Calculations with PBEsol in VASP 6.6.1 were used to find the biaxial strain in the (001) plane at which Ba2ZrHfP4 (P4mm) has a volume per atom of 27.2 Å³, within 0.1 Å³. The calculations are limited to -1, 0, +1 and +2 %.

At 0 %, the first calculation gave 27.6 Å³.
So far the result is too high. It is known that stretching a crystal usually gives it more volume. The search therefore moves to −1 %. There the value is 27.2 Å³.
This lies within the tolerance of the target value. No further runs are needed.